The aim is to set the biaxial strain in the (0001) plane so that W2SeS3 (P3m1) reaches a volume per atom of 18.638 Å³, to within 0.070 Å³. Calculations with PBE+D3(BJ) in GPAW are used for this. Calculations can be run at -2.4, -1.2, 0, +1.2 and +2.4 %, and at no other setting.

We start at 0 %. The result is 17.959 Å³. The result so far is too low. Physics gives a guide here: stretching a crystal usually gives it more volume. Following it, we choose +2.4 % and obtain 18.668 Å³. This is within the tolerance, so the search ends. For a more precise answer, interpolate between the runs. Exactly 18.638 Å³ corresponds to about +2.30 %.